The Young's modulus across crystals that contain lutetium and the search for a target value

The task is to find, among 10 crystals that contain lutetium, a crystal whose Young's modulus is 204.03 GPa, within 6.00 GPa. Each candidate is calculated in turn with PBEsol as implemented in VASP. For each candidate, the volume per atom from earlier calculations is given in the table below.

```
candidate         structure  volume per atom (Å³)
CsLuS2                 R-3m                 26.81
LuTiRu2             Heusler                 15.84
RbLuTe2                R-3m                 34.88
LuGaO3     cubic perovskite                 10.76
LuRu2Si2             I4/mmm                 15.91
LuPtBi         half-Heusler                 23.63
Lu2CdS4              spinel                 23.47
CsLuCl4                R-3m                 29.44
LuZnSn         half-Heusler                 22.16
LuMg3            Cu3Au type                 23.90
```

The choice of the next candidate follows a tendency seen in earlier results for crystals that contain lutetium, where a larger volume per atom mostly goes with a lower Young's modulus.

1. We start with LuGaO3, which gives 267.33 GPa.
2. With the result above the target, we continue with LuRu2Si2, whose volume per atom is larger at 15.91 Å³. It gives 204.77 GPa.

The search thus ends with this crystal, which meets the target within the tolerance.